## Screening crystals that contain tellurium for a target effective electron mass

This brief records a search among 11 crystals that contain tellurium for an effective electron mass of 0.058 mₑ (tolerance 0.010 mₑ). Each candidate is calculated in turn with VASP at the LDA level.

Earlier calculations provide the minimum direct gap for every candidate, as given in the following table.

| candidate | structure | minimum direct gap (eV) |
|---|---|---|
| Na2Cd3Te4 | P-43m | 0.90 |
| K2Zn3TeN2 | P6/mmm | 0.78 |
| Rb2Te | P6_3/mmc | 1.43 |
| SrTe | rock salt | 2.20 |
| Zn5CdHg2Te8 | Pm | 0.46 |
| ZnCd2Te2Se | Imm2 | 0.54 |
| Al2CdTe4 | I-4 | 1.70 |
| Mg2Zn3Te4Se | Imm2 | 1.35 |
| Bi2TeSeS | R3m | 0.65 |
| Al4TeSe2S | P3m1 | 1.23 |
| Mg5CdTe3S3 | P3m1 | 0.72 |

The selection is guided by a trend seen in earlier results for crystals that contain tellurium: those with a larger minimum direct gap tend to have a larger effective electron mass.

Calculation begins with Bi2TeSeS, which gives 0.132 mₑ.

Being too high, the last result points to a smaller minimum direct gap. Zn5CdHg2Te8, with 0.46 eV, is calculated next and gives 0.050 mₑ.

This is the crystal that was sought, and the search ends here.